At which pressure does the lattice parameter c of HfTiPb2O6 (P4/mmm) come to 8.0280 Å, within a tolerance of 0.0060 Å? Calculations with PBE, carried out in VASP, are used to answer this. Runs were possible at 0, 2, 4 and 8 GPa only, and the discussion below is confined to these settings.

As a starting point, the calculation at 4 GPa gives 8.0165 Å.

At 2 GPa, the calculation gives 8.0452 Å. This setting was selected because the preceding value was too low and because pressure usually shortens the lattice parameters.

No available setting reproduces the target of 8.0280 Å within the tolerance. The target lies between the results for the neighbouring settings 2 GPa and 4 GPa, yet neither is sufficiently close. The nearer of the two is 4 GPa, with 8.0165 Å, and a linear interpolation between the two results reaches the target at approximately 3.2 GPa.